Among 11 crystals that contain phosphorus, we seek one with a longitudinal speed of sound of 4.5 km/s (within 0.2 km/s). Candidates are calculated singly, with PBE in VASP, until one meets this. For each candidate, the volume per atom is already known from previous calculations. These values are collected below.

```
candidate   structure  volume per atom (Å³)
Al2In3As4P        R3m                  26.4
Al4SbP3         P-43m                  23.0
Ga2AsP          P-4m2                  22.2
AlGa3Sb2P2       Amm2                  25.2
In3AsP2          P3m1                  27.5
Al3GaIn2P6         Cm                  22.5
In6SbAs2P3       P31m                  29.1
GaBP2            P3m1                  16.0
Zr4Co4Sb3P      P-43m                  18.1
GaBPN            P3m1                  12.0
Sc2PN          P4/mmm                  15.3
```

Within crystals that contain phosphorus, earlier calculations suggest that a larger volume per atom usually comes with a lower longitudinal speed of sound. That tendency guides which candidate is tried next.

1. The first candidate is Sc2PN, whose longitudinal speed of sound comes out as 8.2 km/s.
2. Since the value exceeds the target, the next candidate should have a larger volume per atom. This is In6SbAs2P3, at 29.1 Å³, which yields 4.1 km/s.
3. From the last two results, a straight line suggests a volume per atom of about 27.8 Å³. The remaining candidate closest to this is In3AsP2 (27.5 Å³), giving 4.4 km/s.

This crystal meets the requirement, and the search is complete.